At which strain along [0001] under uniaxial stress does the mean nearest-neighbour distance of AuSn (NiAs type) reach 2.8448 Å, within 0.0020 Å? This is answered with AM05 calculations in SIESTA. The available settings are -1.5, -0.75, 0, +0.75 and +1.5 %. Runs at other values are not possible.

At 0 % the result is 2.8241 Å. Current value: too low. Because stretching a crystal usually moves its atoms apart, the search moves toward +0.75 %. Result: 2.8352 Å. The linear estimate from the last two runs is about +1.40 %. The nearest setting that can be used is +1.5 %. It gives 2.8457 Å. Since this lies within the tolerance, the setting is accepted and the search ends.

The following table sets out each of these runs in the order in which it was made.

```
strain (%)  mean nearest-neighbour distance (Å)
0                                        2.8241
0.75                                     2.8352
1.5                                      2.8457
```